We seek, among 11 crystals that contain zinc, a crystal with a band gap of 2.08 eV. A deviation of 0.10 eV is accepted. Each candidate is calculated separately with LAK, using VASP. The structures used here come from an earlier relaxation with PBE. For every candidate, the mean atomic mass is already known. The table lists it.

| candidate | structure | mean atomic mass (u) |
|---|---|---|
| ZnSiSb2 | P3m1 | 84 |
| ZnGeN2 | P2_1/c | 42 |
| Zn2Pb2TeS3 | P3m1 | 96 |
| Zn3Al2Pd3 | Pmm2 | 71 |
| Mg9ZnCd2O12 | C2/m | 29 |
| Mg2Zn2SiGeO8 | Imm2 | 29 |
| Zn3Cd5SeS7 | R3m | 66 |
| ZnCd3Sn2Se5S | P3m1 | 89 |
| ZnO | P6_3mc | 41 |
| ZnGeP2 | I-42d | 50 |
| Mg3Zn2O5 | R-3m | 28 |

We draw on earlier results for crystals that contain zinc. In these, a higher mean atomic mass usually comes with a smaller band gap. The search is guided accordingly.

The starting candidate is Mg3Zn2O5. The value obtained is 3.13 eV. Too high. We move to a higher mean atomic mass and select ZnGeP2, with 50 u. There the value is 1.83 eV. The last two results define a straight line. It reaches the target at a mean atomic mass of about 46 u. Among those left, ZnGeN2 is closest, at 42 u, and gives 2.13 eV. The search is complete after three runs. This is the crystal sought.